The task is to find the biaxial strain in the (100) plane that brings the in-plane stress of Sn4SeS7 (Cm) to -4.88 GPa. A deviation of up to 0.40 GPa is accepted. We use SevenNet-l3i5+D3(BJ) in SevenNet 0.13.0. Only the settings -3, -1.5, +1.5 and +3 % are available for runs.

The first run, at -1.5 %, gives -2.28 GPa. The value so far is too high. It is known that more stretching needs more tensile stress. The next run therefore used -3 % and gave -4.95 GPa. This is within the tolerance, and the search ends.